We look for a crystal with a longitudinal speed of sound of 3.5 km/s, give or take 0.1 km/s, among 10 crystals that contain gallium. Each candidate is calculated in turn with MACE-MPA-0 in MACE 0.3.16. The candidates and their mean nearest-neighbour distance, as known from earlier calculations, are these:

<table>
<tr><th>candidate</th><th>mean nearest-neighbour distance (Å)</th></tr>
<tr><td>Ga3In5Sb4P4 (Pm)</td><td>2.5767</td></tr>
<tr><td>ThGaSi (I-4m2)</td><td>2.6674</td></tr>
<tr><td>Ga2In2Sb3As (Pm)</td><td>2.6748</td></tr>
<tr><td>AlGa2InBi2As2 (Pm)</td><td>2.5932</td></tr>
<tr><td>AlGa2InSb4 (Pmm2)</td><td>2.7016</td></tr>
<tr><td>Li3NbGa3O8 (R-3m)</td><td>2.0799</td></tr>
<tr><td>Ga2In4As5P (Cm)</td><td>2.5324</td></tr>
<tr><td>SrGa3 (Cu3Au type)</td><td>3.2160</td></tr>
<tr><td>Ta3GaRu2 (P4/mmm)</td><td>2.7604</td></tr>
<tr><td>Ga5As2P2N (R3m)</td><td>2.2836</td></tr>
</table>

In crystals that contain gallium, as earlier results show, the longitudinal speed of sound mostly decreases as the mean nearest-neighbour distance becomes larger. This served as our guide in the search.

Our first candidate, Ga5As2P2N, gives a longitudinal speed of sound of 4.9 km/s. Since the value is too high, the next choice is Ta3GaRu2, with a larger mean nearest-neighbour distance of 2.7604 Å. Its result is 4.6 km/s. The result is above the target. We therefore pick SrGa3, whose mean nearest-neighbour distance is larger at 3.2160 Å, and obtain 3.5 km/s. That matches the target of 3.5 km/s, and the search stops after three runs.